Step by step: reaching a chosen minimum direct gap in Ca2AuN (Heusler) by changing the pressure

At which pressure does the minimum direct gap of Ca2AuN (Heusler) reach 1.28 eV, within 0.02 eV? We answer this with calculations using HSE06@PBE in GPAW. Before these calculations, the crystal structures had been relaxed with a different method, r2SCAN. Runs are available at 0, 2.5, 5, 7.5 and 10 GPa and at no other settings.

The first run, at 0 GPa, gives 1.06 eV. The value from the first run, made at the end of the range, is too low. The remaining settings all lie on one side, so 2.5 GPa comes next. It yields 1.17 eV.

The straight line through our last two points crosses the target near 5.0 GPa. Running at 5 GPa, the closest setting, gives 1.27 eV. This lies within the tolerance, so we are done.